Target ionisation energy: 7.92 eV, within 0.20 eV. Candidates: 11 films that contain oxygen. Calculated one by one, HSE06@PBE, GPAW. Geometry came from an earlier relaxation with PBEsol, not with the method used here.

Each candidate already has a calculated band gap. The values are below.

| candidate | crystal structure | film | band gap (eV) |
|---|---|---|---|
| BaSeO3(010) | P2_1/m | 8.5 Å | 5.050 |
| ZrSi3O8(010) | Cmmm | 9.5 Å | 4.487 |
| ZrHfO4(001) | – | 8 Å, O at the surface | 5.136 |
| Nb2O5(100) | C2/m | 19.3 Å | 3.267 |
| MgSiO3(100) | C2/m | 18.5 Å | 6.425 |
| SiO2(001) | P4_32_12 | 8.8 Å | 5.537 |
| Ba2YNbO6(110) | Fm-3m | 11.9 Å | 3.960 |
| BaSr2O3(10-10) | P-3m1 | 12.8 Å | 1.825 |
| BaSrO4(100) | Pmn2_1 | 7.6 Å | 3.915 |
| MgO(110) | rock salt | 4.5 Å | 2.894 |
| MgZnO2(11-20) | R-3m | 9.0 Å | 2.880 |

Among films that contain oxygen, earlier results link a larger band gap to a higher ionisation energy in most cases. The choice follows this. BaSrO4(100) first. Result: 4.71 eV. Under target, so larger band gap next. Candidate MgSiO3(100), band gap 6.425 eV. Result: 9.10 eV. Linear estimate: band gap near 5.750 eV. Nearest remaining candidate is SiO2(001), at 5.537 eV. Got 9.46 eV. Result for SiO2(001) went the wrong way. Band gap alone does not decide it. Continuing. Over target, so smaller band gap next. Candidate ZrSi3O8(010), band gap 4.487 eV. Result: 7.99 eV. This is the one. We stop here.